The task: find one of 13 films that contain tin whose ionisation energy is 4.296 eV, within 0.100 eV. We calculate candidates one by one with PBE+D3(BJ) in VASP. The crystal structures come from an earlier relaxation with PBEsol.

The table below shows the band gap for each candidate, taken from earlier calculations.

| candidate | crystal structure | film | band gap (eV) |
|---|---|---|---|
| MgGe3SnO8(100) | – | 10 Å, Sn at the surface | 3.39 |
| SiGeSn(001) | C2/m | 10.6 Å, H-capped | 0.83 |
| Ba2Sn(010) | Pnma | 11.1 Å | 0.21 |
| GeSn2C(11-20) | R3m | 7.8 Å | 0.17 |
| Li2SnN2(11-20) | P-3m1 | 6.5 Å | 0.85 |
| SnO2(0001) | P3_221 | 10.4 Å | 1.78 |
| GeSnO4(001) | P2_1/c | 7.4 Å | 0.94 |
| SnSiO4(010) | Cmmm | 12.9 Å | 1.54 |
| MgSnN2(11-20) | R3m | 6.8 Å | 0.41 |
| GeSn(110) | zinc blende | 4.3 Å, H-capped | 1.52 |
| SiSn3(11-20) | P3m1 | 8.8 Å, H-capped | 1.17 |
| Sn3N4(0001) | P6_3/m | 6.9 Å | 0.22 |
| SiGe2Sn(11-20) | R3m | 8.2 Å, H-capped | 1.04 |

Among films that contain tin, a larger band gap mostly goes with a higher ionisation energy, as earlier results show. This guides our next pick.

The first candidate is GeSnO4(001). Its ionisation energy comes out as 7.354 eV. We need a lower value, so we move to a smaller band gap. GeSn2C(11-20) has 0.17 eV and gives 4.218 eV. This is the crystal we are looking for, so the search ends.